We ask at which strain along [001] under uniaxial stress the density of ZrHfTe2Se2 (P2/m) reaches 6.690 g/cm³ within 0.010 g/cm³, and answer this with r2SCAN+D3(BJ) calculations in the unnamed code. We compute this quantity only at -2.4, -1.2, 0, +1.2 and +2.4 %.

Starting at 0 %, we obtain a value of 6.660 g/cm³. The value so far is too low. Since stretching a crystal usually lowers its density, the next run uses -1.2 %, which gives 6.710 g/cm³. Between -1.2 % and 0 %, two adjacent settings, the result passes through the target of 6.690 g/cm³ without either run landing within the tolerance. The better of the two is -1.2 %, at 6.710 g/cm³. A linear estimate puts the crossing at roughly -0.7 %.